The aim is to find, among 10 crystals with the zinc-blende structure, one with a lattice parameter a of 5.05 Å within 0.07 Å. Candidates are calculated one at a time with r2SCAN in VASP.

The table below gives the known mean atomic mass of every candidate.

```
candidate  mean atomic mass (u)
CuCl                       49.5
ZnN                        39.7
ZrC                        51.6
BeSe                       44.0
AuBr                      138.4
LiBr                       43.4
AuI                       161.9
TiC                        29.9
AgI                       117.4
CuI                        95.2
```

For crystals with the zinc-blende structure, previous results indicate that the lattice parameter a is mostly larger where the mean atomic mass is higher. Candidates are chosen accordingly.

For the first candidate, AuBr, the lattice parameter a is found to be 6.18 Å. The value lies above the target. The next candidate has a lower mean atomic mass: ZrC, at 51.6 u, which gives 5.09 Å. This crystal fulfils the requirement. No further candidates are examined.